Adjustment of strain along [0001] under uniaxial stress to reach the required transverse strain of Nb2WCN2 (P3m1)

For Nb2WCN2 (P3m1), the strain along [0001] under uniaxial stress was sought at which the transverse strain equalled -0.40 % to within 0.04 %. All runs used SevenNet-0 in SevenNet. The calculations could be set up at -1.6, -0.8, +0.8 and +1.6 % and at no other settings.

Run one was done at -1.6 % and gave 0.42 %. Because a crystal that is stretched in one direction usually shrinks across it, and because the value so far was too high, the search continued with -0.8 %. This run gave 0.21 %.

A straight-line estimate through the last two results gave roughly +1.52 %. Rounded to the nearest available setting, +1.6 %, this yielded -0.42 %. The result met the target of -0.40 % within the tolerance, so no further runs were made.

All runs from the steps above were collected in the table below, earliest first.

| strain (%) | transverse strain (%) |
|---|---|
| -1.6 | 0.42 |
| -0.8 | 0.21 |
| 1.6 | -0.42 |